## Search over biaxial strain in the plane normal to [001] for a target volume per atom of Sc (hcp)

At which biaxial strain in the plane normal to [001] does the volume per atom of Sc (hcp) come to 24.20 Å³, within 0.07 Å³? Runs with PBE in the unnamed plane-wave code were made to find out. No runs were possible between or beyond the listed settings, which were -3, -2.5, -1.5, -1, -0.5, 0, +1, +1.5, +2, +2.5 and +3 %.

The search began at 0 %, which gave 24.73 Å³.

The next setting, -1 %, was chosen on the side indicated by the fact that stretching a crystal usually gives it more volume, as the value so far was too high. It gave 24.37 Å³.

From the last two runs, a linear estimate pointed to about -1.47 %. At -1.5 %, the nearest setting available, the result was 24.20 Å³.

The value lay within the tolerance, which ended the search.

Each run described above appears below, in the order in which it was made.

| strain (%) | volume per atom (Å³) |
|---|---|
| 0 | 24.73 |
| -1 | 24.37 |
| -1.5 | 24.20 |